**Which of the crystals of three elements meets a target maximum zone-centre phonon frequency without LO shift**

One at a time, 14 crystals of three elements are calculated with PBEsol in VASP until one reaches a maximum zone-centre phonon frequency without LO shift of 118 cm⁻¹, within 20 cm⁻¹. From earlier calculations, the candidates have the following mean nearest-neighbour distances:

| candidate | structure | mean nearest-neighbour distance (Å) |
|---|---|---|
| Sc5InN6 | P-3m1 | 2.24 |
| Sn2PbC3 | P3m1 | 2.19 |
| Mg3ZnSe4 | R-3m | 2.69 |
| Hf2N2O | I4/mmm | 2.01 |
| Li2MgPb | P6_3/mmc | 2.83 |
| Ni4PtSi5 | P4/mmm | 2.45 |
| Ba3SrTe4 | Pm-3m | 3.44 |
| TaNbP2 | Cm | 2.51 |
| TiWN | Pmn2_1 | 2.06 |
| AlNi3C | Pm-3m | 2.02 |
| Ga3InAs4 | Amm2 | 2.48 |
| LiCu7O4 | C2/m | 1.82 |
| GeSnS2 | R-3m | 2.74 |
| Na2Be3S4 | P-6m2 | 2.21 |

For crystals of three elements, earlier results show mean nearest-neighbour distance and maximum zone-centre phonon frequency without LO shift mostly moving in opposite directions. A larger mean nearest-neighbour distance therefore points to a lower maximum zone-centre phonon frequency without LO shift.

The first candidate is Ga3InAs4, with a maximum zone-centre phonon frequency without LO shift of 253 cm⁻¹. A larger mean nearest-neighbour distance should lower the result, so GeSnS2 (2.74 Å) follows and gives 231 cm⁻¹. Too high, so the search moves to a larger mean nearest-neighbour distance and takes Li2MgPb (2.83 Å), which yields 352 cm⁻¹. For Li2MgPb, the result moved away from the target. The mean nearest-neighbour distance is only a rough guide, and another candidate comes next. A larger mean nearest-neighbour distance should lower the result, so Ba3SrTe4 (3.44 Å) follows and gives 112 cm⁻¹. This crystal fits the target, and no further candidates are needed.